Which of 11 crystals that contain oxygen has an elastic constant C11 of 367 GPa, within 10 GPa? The elastic constant C11 is calculated for one candidate at a time with r2SCAN in VASP 6.6.1. The candidates and their formation energies, as found in earlier calculations, are these:

| candidate | structure | formation energy (eV/atom) |
|---|---|---|
| LaCuO3 | cubic perovskite | -2.280 |
| KLaZr2O6 | P4/mmm | -3.537 |
| RbClO3 | R3m | -0.839 |
| MgSb2O6 | P-42_1m | -1.885 |
| CaTeO4 | I4_1/a | -1.964 |
| LaScO3 | cubic perovskite | -3.687 |
| TiO2 | I4_1/amd | -3.372 |
| BeSO4 | I-4 | -2.032 |
| Ca4As2O | I4/mmm | -1.958 |
| Rb2NbBiO6 | Fm-3m | -1.980 |
| Al2CuAgO4 | P-6m2 | -2.285 |

Earlier results for crystals that contain oxygen show that those with a higher formation energy mostly have a lower elastic constant C11. This guides the choice among the candidates.

The first candidate is RbClO3, with an elastic constant C11 of 44 GPa. This is too low, so a crystal with a lower formation energy is next: TiO2, with -3.372 eV/atom. It gives 371 GPa. This crystal is therefore the one sought, and the search ends after two runs.